## Mean nearest-neighbour distance of Pt (fcc) as a function of pressure

At which pressure does the mean nearest-neighbour distance of Pt (fcc) reach 2.7812 Å, within 0.0020 Å? We answer this with r2SCAN calculations in GPAW 26.7.0. Calculations are available only at 0, 3, 6 and 12 GPa.

At 12 GPa, the result is 2.7547 Å.
With the value too low, the next step follows from physics: pressure usually brings the atoms closer together. Hence 3 GPa, giving 2.7819 Å.
This is within tolerance of the target, and no further runs are needed.